# Finding the strain along [010] under uniaxial stress that gives TiSi (Pnma) a chosen maximum zone-centre phonon frequency without LO shift

At what strain along [010] under uniaxial stress does the maximum zone-centre phonon frequency without LO shift of TiSi (Pnma) come to 447.6 cm⁻¹, give or take 2.0 cm⁻¹? This search answers the question with PBE calculations run in the unnamed code. Runs are available at -1.5, 0, +1.5 and +3 % and at no other settings.

At +3 %, the starting point, the calculation yields 425.3 cm⁻¹.

With the starting setting at the edge of what is available and its result below the target, the search can only proceed in one direction. It moves to +1.5 %, where the calculation returns 437.1 cm⁻¹.

The linear estimate from the last two runs is about +0.2 %. The nearest setting we can use is 0 %, and it gives 448.0 cm⁻¹.

The target is reached at 0 %, where the result is 448.0 cm⁻¹. In total the search needed three runs.